Al2CoRu (P4/mmm): solving for the biaxial strain in the (001) plane at a wanted mean nearest-neighbour distance

For Al2CoRu (P4/mmm), I searched for the biaxial strain in the (001) plane that gives a mean nearest-neighbour distance of 2.4801 Å within 0.0010 Å, using r2SCAN in VASP. There are no runs outside -2.4, -1.6, -0.8 and 0 %, so intermediate settings cannot be checked.

First run, at −0.8 %: 2.4992 Å.

Current result: too high. Stretching a crystal usually moves its atoms apart, so the correction points one way, and −2.4 % is the next run. It gives 2.4806 Å.

This meets the target within the tolerance. Total: two runs.